The task is to find, among 15 crystals that contain aluminium, one whose density is 5.610 g/cm³, within 0.100 g/cm³. Candidates are calculated one after another with PET-OMAD-S in UPET.

The mean atomic masses of all candidates are available beforehand and listed here:

```
candidate	structure	mean atomic mass (u)
AlAgSiTe3Se	P1	89.2
Al3Ga2As5	R3m	59.5
Al6GaBAs8	P-42m	52.6
Al4GaInP6	C222	39.9
AlSb	NiAs type	74.4
Al2O3	R3m	20.4
MgAlAg2	Heusler	66.8
Al2AsP	Cm	40.0
LaAl2	I4_1/amd	64.3
AlAs	rock salt	51.0
AlCu	R-3m	45.3
ZnAl2	P-3m1	39.8
Sc2Al3InN6	Amm2	30.8
Al4Ga3In3Sb10	Pm	94.0
AlIn5Sb4AsN	Pm	98.1
```

Earlier results for crystals that contain aluminium point to a trend. A higher mean atomic mass mostly comes with a higher density, so we pick candidates accordingly.

1. The calculation for AlAs, our first candidate, gives a density of 4.698 g/cm³.
2. That's too low, so next is a crystal with a higher mean atomic mass: AlSb, at 74.4 u. It gives 5.353 g/cm³.
3. The linear estimate from the last two results points to a mean atomic mass near 83.6 u. The nearest remaining crystal is AlAgSiTe3Se (89.2 u), which gives 5.259 g/cm³.
4. This step, to AlAgSiTe3Se, went against the expected trend and away from the target. So the mean atomic mass is only part of the picture, and the search continues. Because the result is too low, AlIn5Sb4AsN is calculated next. Its mean atomic mass of 98.1 u is higher, and it yields 5.684 g/cm³.

The value is within the tolerance, so the search ends with this crystal after four runs.